This search asks at which share of Zr replaced by Ti Zr2HfCN2 (I4mm) reaches a density of 8.36 g/cm³, within 0.04 g/cm³. CP2K 2026.2 with PBE supplies the values. Only the settings 0, 25, 50, 75 and 100 % are available for a run, and the search stays within them.

The first run, at 0 %, gives 8.98 g/cm³. The search starts at the end of the available range, but the value there is too high. As a result, every remaining candidate lies on one side, and 50 % comes next. It yields 8.59 g/cm³. A linear estimate from the last two runs puts the target near 79 %. We run the nearest available setting, 75 %, and obtain 8.38 g/cm³. This lies within the tolerance, so the search stops after three runs.